## Adjustment of the volume per atom of ZnNiSn8 (C222) by variation of the biaxial strain in the (100) plane

The volume per atom of ZnNiSn8 (C222) is to be brought to 25.06 Å³, within 0.03 Å³, by choice of the biaxial strain in the (100) plane. Runs at several settings are calculated with PBE in the unnamed plane-wave code. Only the settings -0.75, 0, +0.75 and +1.5 % can be used for the runs.

The search is started at −0.75 %, where 24.67 Å³ results. Because stretching a crystal usually gives it more volume, a value that is too low indicates on which side the next setting should lie. The setting 0 % was taken and yielded 24.86 Å³. The last two runs are joined by a straight line, which meets the target at about +0.79 %. The nearest setting, +0.75 %, gives 25.08 Å³. With this, the target of 25.06 Å³ is met within the tolerance, and the search is ended.